## Search over strain along [010] under uniaxial stress for a set volume per atom of Si (Cmcm)

The volume per atom of Si (Cmcm) should come to 21.821 Å³ (tolerance 0.020 Å³). The strain along [010] under uniaxial stress is varied, and each setting is calculated with PBE in VASP. Calculations are limited to -3.6, -2.4, -1.2 and 0 %.

Run 1, at 0 %, yields 21.982 Å³. Stretching a crystal usually gives it more volume. With the value too high, that points to -2.4 % as the next setting. Result: 21.686 Å³.

The last two runs, joined by a straight line, put the target near -1.3 %. Next is -1.2 %, the nearest available, with 21.831 Å³. Target reached, and the search ends after three runs.